## Adjustment of biaxial strain in the (001) plane to set the band gap of PbCl2 (Pnma)

At which biaxial strain in the (001) plane does the band gap of PbCl2 (Pnma) come to 3.65 eV, within 0.01 eV? Runs with PBEsol in VASP were made to find out. The set of settings was fixed in advance at 0, +1.5, +3 and +4.5 %, so runs could be made at these values only.

The search began at 0 %, which gave 3.74 eV. With the first run already at the end of the available settings and its result too high, only one side was left to search. The run at +3 % followed and gave 3.65 eV. This was within the tolerance, and the search ended after two runs.